The task is to find, among 11 crystals that contain nitrogen, a crystal whose density is 4.585 g/cm³ within 0.200 g/cm³. We use PBEsol in VASP 6.6.1 and calculate one candidate after the other.

We already know the mean atomic mass of all candidates. They are listed below.

| candidate | mean atomic mass (u) |
|---|---|
| YAl4InN6 (Cm) | 33.0 |
| Zr2HfCN2 (I4mm) | 66.8 |
| HfTiCr2N4 (P2/m) | 48.3 |
| GaB4P2N3 (R3m) | 21.7 |
| HfNb5CN5 (P3m1) | 60.4 |
| Sn2SN2 (Immm) | 59.5 |
| Al4P3N (P-43m) | 26.9 |
| MgZn3W4N8 (C2/m) | 66.7 |
| Al3Ga2InN6 (P1) | 34.9 |
| HfV5N6 (P-6m2) | 43.1 |
| ZrTi2VN4 (P2/m) | 36.7 |

Earlier results tell us something useful here: among crystals that contain nitrogen, the density is mostly higher when the mean atomic mass is higher. The choice of candidates follows this trend. Our first run is for ZrTi2VN4, which gives 6.234 g/cm³. Since we are above the target, we move to a lower mean atomic mass and try Al4P3N, with a mean atomic mass of 26.9 u. This gives 2.568 g/cm³. Drawing a straight line through the last two points, we expect the target at a mean atomic mass of about 32.3 u. We pick YAl4InN6, whose mean atomic mass of 33.0 u is nearest, and get 4.459 g/cm³. That is close enough to the target of 4.585 g/cm³, so the search ends with this crystal after three runs.